### Search over biaxial strain in the (001) plane for a target maximum atomic spin moment of FeCoNiCu (Pmm2)

Target: a maximum atomic spin moment of 2.54 μB (tolerance 0.01 μB) for FeCoNiCu (Pmm2), to be reached by adjusting the biaxial strain in the (001) plane. Method PBEsol, code FLEUR MaX-R8.1. No settings other than -1.5, 0, +1.5 and +3 % can be run.

A first calculation at +1.5 % yields 2.57 μB. Too high. To find the direction, a second run follows at -1.5 %, giving 2.52 μB. A linear estimate from the last two runs puts the target near -0.3 %. The next run is at 0 %, the closest setting available, and gives 2.54 μB. This matches the target within tolerance. Three runs in total.

The table lists every run above in the order of execution.

```
strain (%)  max. spin moment of an atom (μB)
1.5                                     2.57
-1.5                                    2.52
0                                       2.54
```